Adjustment of the minimum direct gap of SnS2 (CdI2 type) through the strain along [1-100] under uniaxial stress

The aim is to identify the strain along [1-100] under uniaxial stress for which the minimum direct gap of SnS2 (CdI2 type) equals 1.397 eV to within 0.010 eV. This is addressed by calculations with CP2K at the PBE+D3(BJ) level. Runs can be carried out at -1, -0.5, 0, +0.5 and +1 % and at no other settings.

At 0 %, a value of 1.342 eV is obtained. This value is too low. Since a single run does not show in which direction the setting must be changed, a second calculation is performed at +0.5 %, which gives 1.291 eV. The last two runs define a straight line that meets the target near -0.54 %. The closest setting that can be used is -0.5 %, which gives 1.393 eV. This result meets the target within the tolerance. The search was accordingly concluded, three runs having been made in all.